Locating the share of Si replaced by Ge at which Si5SnN8 (Pm) attains a given lattice parameter a

Using VASP with PBEsol, we determine the share of Si replaced by Ge at which the lattice parameter a of Si5SnN8 (Pm) comes to 7.7266 Å, allowing a tolerance of 0.0200 Å. Runs are limited to 0, 40, 60, 80 and 100 %, and no intermediate settings are available.

At 80 %, the starting point, the result is 7.9758 Å. This is too high, and a single run does not show which way to go, so a second run is made at 40 %. It gives 7.8441 Å. A straight line through the last two runs reaches the target at about 4 %. The nearest available setting is 0 %, which gives 7.7153 Å. The result is within the tolerance of the target value, so no further runs are needed.